The pressure is varied until the maximum zone-centre phonon frequency without LO shift of InAlN2 (R3m) comes to 734 cm⁻¹, within 2 cm⁻¹. The runs use PBEsol in VASP. The available settings are 0, 1.5, 3 and 6 GPa, and no others can be run.

At 1.5 GPa, the first value is 726 cm⁻¹.

Too low so far. To learn the direction, a second run is made at 0 GPa, giving 717 cm⁻¹.

A linear estimate from the last two runs points to about 2.8 GPa. The closest setting on offer is 3 GPa. It gives 735 cm⁻¹.

This result is close enough to the target, so no further run is needed.